Searching among elemental crystals for a given Debye temperature

This search runs through 14 elemental crystals to find a Debye temperature of 2183.7 K, allowing 80.0 K. Calculations with WC in SIESTA are done for one crystal at a time.

The mean nearest-neighbour distance of each candidate is known from earlier calculations and is listed below.

| candidate | structure | mean nearest-neighbour distance (Å) |
|---|---|---|
| C | diamond | 1.5508 |
| Sn | I4/mmm | 3.3017 |
| Fe | hcp | 2.3853 |
| Mo | bcc | 2.7208 |
| Fe | bcc | 2.4276 |
| Au | fcc | 2.9090 |
| Ta | bcc | 2.8438 |
| Ge | diamond | 2.4807 |
| Pd | P6_3/mmc | 2.7411 |
| Ag | P6_3/mmc | 2.8742 |
| Ni | fcc | 2.4563 |
| C | P6_3/mmc | 1.5477 |
| Ti | fcc | 2.8714 |
| Co | fcc | 2.4565 |

The choice is guided by earlier results for elemental crystals. In these, a larger mean nearest-neighbour distance mostly accompanies a lower Debye temperature.

1. For the first candidate, Sn, the calculated Debye temperature is 155.0 K.
2. To raise the value, a candidate with a smaller mean nearest-neighbour distance is taken: C (P6_3/mmc), at 1.5477 Å. The result is 2204.3 K.

This is the crystal sought. The search ends after two runs.